For 12 nitrogen-doped crystals, the maximum gap near the Fermi level is calculated successively with PBEsol in VASP until one is found with a value of 0.9 eV, within 0.1 eV.

The table below lists the change in volume per atom of every candidate, taken from earlier calculations.

\begin{tabular}{lrrr}
\hline
candidate & crystal structure & defect & change in volume (\%) \\
\hline
VZn2AsO7 & Cm & N-doped, cell of 33 atoms & 0.949 \\
Ta2O5 & Pbam & N-doped, cell of 28 atoms & 0.739 \\
Mg2TiO4 & Imma & N-doped, cell of 28 atoms & 1.026 \\
AgGaS2 & I-42d & N-doped, cell of 32 atoms & -3.266 \\
CoSbS & P2\_13 & N-doped, cell of 24 atoms & -2.426 \\
LiBO2 & P2\_1/c & N-doped, cell of 32 atoms & 2.033 \\
SiO2 & I-42d & N-doped, cell of 24 atoms & 1.252 \\
MnP2O6 & P-31m & N-doped, cell of 27 atoms & -2.325 \\
HfTi3O8 & C222 & N-doped, cell of 36 atoms & 0.285 \\
Ba3ZrTi2O9 & Cmm2 & N-doped, cell of 30 atoms & 0.840 \\
Si7SnC8 & Cm & N-doped, cell of 32 atoms & -0.461 \\
Mg3GaInO6 & R3m & N-doped, cell of 33 atoms & 0.896 \\
\hline
\end{tabular}

Earlier results for nitrogen-doped crystals show that those with a larger change in volume per atom mostly have a larger maximum gap near the Fermi level, and this tendency guides the choice of candidates.

The search begins with N-doped HfTi3O8, for which the calculation gives 1.1 eV.

Because this value is above the target, the next calculation concerns N-doped MnP2O6, whose change in volume per atom is smaller, at -2.325 %. It returns 0.7 eV.

A straight line through the last two results places the target at a change in volume per atom of about -1.020 %. Among the remaining candidates, N-doped Si7SnC8 comes nearest, with -0.461 %, and gives 0.9 eV.

The value lies within the tolerance of the target, and the crystal sought has been identified after three runs.